Which of the crystals of space group R-3m has the wanted elastic constant C33?

Among 11 crystals of space group R-3m, which one reaches an elastic constant C33 of 274 GPa within 20 GPa? The elastic constant C33 is calculated for a single candidate at a time, using PBEsol in the unnamed code. Before starting, we gather the mean nearest-neighbour distances of the candidates from earlier calculations, as shown in the table below.

| candidate | mean nearest-neighbour distance (Å) |
|---|---|
| Mg3In2 | 3.009 |
| LiCuO2 | 2.020 |
| Bi4Se3 | 2.951 |
| SiSn | 2.540 |
| Sr3P2O8 | 1.760 |
| Nb2Co3Mo | 2.540 |
| Lu2C | 2.379 |
| NbAuN2 | 2.046 |
| K4BrCl3 | 3.147 |
| NiAg | 2.662 |
| CuPdO2 | 1.947 |

To choose the next candidate, we rely on a trend seen in earlier results for crystals of space group R-3m: a larger mean nearest-neighbour distance mostly comes with a lower elastic constant C33.

We start with Nb2Co3Mo, which gives 432 GPa. The result is above the target, so we pick a crystal with a larger mean nearest-neighbour distance. Mg3In2, at 3.009 Å, gives 72 GPa. Going by a linear estimate through the last two results, the target lies at a mean nearest-neighbour distance near 2.746 Å. Among the remaining crystals, NiAg is closest with 2.662 Å, and it gives 270 GPa. So this is the crystal in question, and no further candidates need to be checked.